Setting share of Zn replaced by Mg to reach a chosen mean nearest-neighbour distance in Zn3HgTe2S2 (Cm)

At which share of Zn replaced by Mg does the mean nearest-neighbour distance of Zn3HgTe2S2 (Cm) reach 2.544 Å, within 0.005 Å? This is determined here through PBEsol calculations in VASP. The admissible settings are limited to 0, 16.7, 66.7, 83.3 and 100 %.

At 66.7 %, the initial calculation yields 2.506 Å.

Being too low, the result calls for a second run to establish the direction. At 0 %, the value is 2.450 Å.

Reversing direction after the last step, the next calculation is made at 83.3 %, giving 2.527 Å.

Because the previous step fell short, the search proceeds further, to 100 %. The value obtained is 2.554 Å.

Between 83.3 % and 100 %, two neighbouring settings, the result passes through the target of 2.544 Å. Neither setting, however, gives a value within the tolerance, so the search finds no match. The nearest value is 2.554 Å, obtained with 100 %. Interpolating linearly gives an estimate of about 94 % for the target.